One candidate at a time, PET-OMat-S calculations in UPET 0.3.1 are used to find which of 14 crystals of space group Pa-3 reaches a longitudinal speed of sound of 3.242 km/s, to within 0.200 km/s. The table below lists the volume per atom for each candidate, as obtained in earlier calculations.

\begin{tabular}{lr}
\hline
candidate & volume per atom (Å³) \\
\hline
InAs & 26.958 \\
RuO2 & 9.673 \\
NiP2 & 13.549 \\
GeO2 & 9.031 \\
SnO2 & 11.548 \\
PtTe2 & 24.873 \\
NiAs2 & 16.166 \\
AlSb & 27.466 \\
GaAs & 21.939 \\
SnS2 & 21.828 \\
PdTe2 & 24.937 \\
PdP2 & 15.919 \\
MoTe2 & 25.474 \\
RuTe2 & 22.399 \\
\hline
\end{tabular}

For crystals of space group Pa-3, a larger volume per atom has mostly been found together with a lower longitudinal speed of sound in earlier results. The next candidate was selected on this basis.

For SnO2, taken first, the longitudinal speed of sound is found to be 6.636 km/s. The value exceeds the target. A larger volume per atom is chosen, that of PdTe2 (24.937 Å³), giving 3.358 km/s. With this result the search ends, since this crystal is the one being looked for.